Strain along [1-100] under uniaxial stress needed for a given volume per atom in NiO (R-3m)

Calculations with r2SCANh, run in the unnamed code, were used to find the strain along [1-100] under uniaxial stress that brings the volume per atom of NiO (R-3m) to 8.955 Å³, allowing a deviation of 0.007 Å³. Calculations for this entry are available only at -3, -2, -1 and 0 %.

Starting at −1 %, the calculation gives 8.974 Å³. The value so far is too high, and since stretching a crystal usually gives it more volume, the next setting to try is −2 %, which gives 8.939 Å³. No available setting reaches the target of 8.955 Å³ within the tolerance. It falls between the results of the neighbours −2 % and −1 %, of which −2 %, with 8.939 Å³, is the closer. Joining the two results with a straight line puts the target at approximately −1.5 %.